The question for W2Mo3N5 (P-6m2) is at which strain along [0001] under uniaxial stress its volume per atom reaches 10.36 Å³, within 0.01 Å³. I am answering it with PBE calculations in VASP 6.6.1. I have set up calculations at 0, +0.8, +1.6 and +2.4 % only. Settings between these values are not possible.

At 0 % I get 10.28 Å³.

The value so far was too low. Since stretching a crystal usually gives it more volume, I moved to +1.6 %, on the side this points to, and obtained 10.36 Å³.

That is close enough to the target of 10.36 Å³, and the search ends here.